The question is which of 13 crystals that contain palladium has a maximum atomic spin moment of 0.737 μB, within 0.100 μB. The maximum atomic spin moment is calculated with PBE in CP2K 2026.2, one candidate at a time. The crystal structures were relaxed beforehand with PBEsol, not with the method used for these values. Earlier calculations give the following densities of states near the Fermi level for the candidates:

| candidate | structure | DOS within 0.2 eV of the Fermi level (states/eV per atom) |
|---|---|---|
| MnPd2Sb | Heusler | 0.4 |
| MnPd | P4/mmm | 0.4 |
| Fe2CoPd | P4/mmm | 0.9 |
| CoPd | P4/mmm | 1.1 |
| Fe3NiPdPt | Amm2 | 0.6 |
| CoPd | R-3m | 1.0 |
| FePd | R-3m | 0.8 |
| FePd | C2/m | 0.6 |
| FeNiPdRh | Pmmm | 0.7 |
| Ni2Pd | CdI2 type | 1.5 |
| TiFePd6 | P4/mmm | 1.9 |
| FePd | P4/mmm | 0.6 |
| MnPd2As | Heusler | 0.4 |

A rule of thumb from earlier work on crystals that contain palladium: where the density of states near the Fermi level is higher, the maximum atomic spin moment is mostly smaller. This guides the choice here.

1. Starting with Fe3NiPdPt, the result is 2.989 μB.
2. To bring the value down, the next candidate needs a higher density of states near the Fermi level. That is CoPd (P4/mmm), with 1.1 states/eV per atom, which gives 1.970 μB.
3. That is too high, so the next candidate should have a higher density of states near the Fermi level: Ni2Pd, with 1.5 states/eV per atom. It gives 0.749 μB.

So this crystal is the one, found after three runs.